Among 10 crystals of space group P2_1, we searched for one with a band gap of 4.26 eV, within 0.20 eV, calculating the band gap with LDA in Quantum ESPRESSO for one candidate at a time. Prior to these calculations, the structures were relaxed with PBE.

The mean atomic mass, already known for every candidate, is listed in the following table.

```json
[
  {"candidate": "HfWO4", "mean atomic mass (u)": 71},
  {"candidate": "CoIrSiGe", "mean atomic mass (u)": 88},
  {"candidate": "Hf2AsClO2", "mean atomic mass (u)": 83},
  {"candidate": "ZrHfO4", "mean atomic mass (u)": 56},
  {"candidate": "GaCo2As", "mean atomic mass (u)": 66},
  {"candidate": "SiGeO4", "mean atomic mass (u)": 27},
  {"candidate": "HfGeO4", "mean atomic mass (u)": 53},
  {"candidate": "ZrHfTi2N2", "mean atomic mass (u)": 66},
  {"candidate": "Co2SiGe", "mean atomic mass (u)": 55},
  {"candidate": "HfTiO4", "mean atomic mass (u)": 48}
]
```

Among crystals of space group P2_1, a higher mean atomic mass had mostly gone with a smaller band gap in earlier results, and this was used to select the next candidate. First, 0.00 eV was obtained for GaCo2As. This result was too low, so a crystal with a lower mean atomic mass was taken next: SiGeO4, with 27 u, gave 4.14 eV. This crystal was therefore identified as the one sought, and the search ended after two runs.